### Searching crystals that contain nitrogen for a target Debye temperature

Question: which of 15 crystals that contain nitrogen reaches a Debye temperature of 597 K, within 20 K? I answer it one calculation at a time, with PBEsol in Quantum ESPRESSO. The volume per atom of every candidate is already known from earlier calculations. I list them here.

```
candidate          volume per atom (Å³)
Zr2HfCN2 (P-3m1)                  11.99
Hf4C3N (Pm-3m)                    12.03
TiSiN2O (Cc)                      14.10
MgGeN2 (R-3m)                      9.47
Ti2VCN2 (I4/mmm)                   9.14
Ga2InN3 (I-4m2)                   12.66
Al2GaAs2N (I-4m2)                 17.64
Sr2SiCN4 (C2/m)                   17.58
GaAlN2 (R3m)                      10.95
TiMoN2 (P-6m2)                     9.65
SrMg2N2 (P-3m1)                   14.23
AlIn2N3 (P3m1)                    13.72
Zr4PN3 (Pm-3m)                    13.42
YScN2 (P4/nmm)                    12.83
Zr3InN4 (Pm-3m)                   12.12
```

Earlier results for crystals that contain nitrogen show that those with a larger volume per atom mostly have a lower Debye temperature. I use this to choose candidates.

First candidate: TiSiN2O. Result: 546 K. Below target. The next choice is Zr4PN3, with a smaller volume per atom of 13.42 Å³, giving 613 K. So this is the one, and I stop here.